Picking a crystal from crystals of three elements to match a set band gap

Problem: which of 9 crystals of three elements has a band gap of 4.29 eV, within 0.10 eV? I calculate the band gap with mBJ in VASP 6.6.1, one candidate at a time. Before these calculations, I relaxed the crystal structures with r2SCAN.

The mean atomic mass of each candidate is already known and listed below.

```
candidate     structure  mean atomic mass (u)
BaCu2Se2         I4/mmm                    84
AlB2N3             P3m1                    15
GaIn2Sb3             Cc                   111
GaCuO2             R-3m                    41
In2SeS           Pmn2_1                    85
MgZnO2             Pmmn                    30
Si7GeC8           F-43m                    23
ScPdP      half-Heusler                    61
YBiO4              C2/c                    60
```

Among crystals of three elements, a higher mean atomic mass has mostly gone with a smaller band gap in earlier results, and this guides my choice.

1. I begin with GaIn2Sb3 and get a band gap of 0.41 eV.
2. Too low. I move to a lower mean atomic mass and choose MgZnO2 (30 u), which gives 4.25 eV.

That is within tolerance: 4.25 eV for MgZnO2. I made two runs to get here.